This search looks for the biaxial strain in the (0001) plane at which the minimum direct gap of AlInP2 (P3m1) equals 1.311 eV within 0.009 eV. Each run is a PBE+D3 calculation in Quantum ESPRESSO. The workflow only runs at a fixed set of settings, so I can choose among -0.5, 0, +0.5 and +1 % and no other values.

My first run is at 0 % and gives 1.365 eV. That is too high, and one run does not tell me which way to go, so I make a second run at -0.5 %. It gives 1.383 eV. The last change made things worse, so I switch to +1 % on the opposite side. The result is 1.284 eV. A straight line through the last two runs reaches the target at about +0.59 %. The nearest available setting is +0.5 %, which gives 1.329 eV. Neither +0.5 % nor +1 % is close enough, although the target of 1.311 eV lies between their results and no setting sits between them. The better of the two is +0.5 % at 1.329 eV. Drawing a straight line between the two results, I estimate about +0.70 %.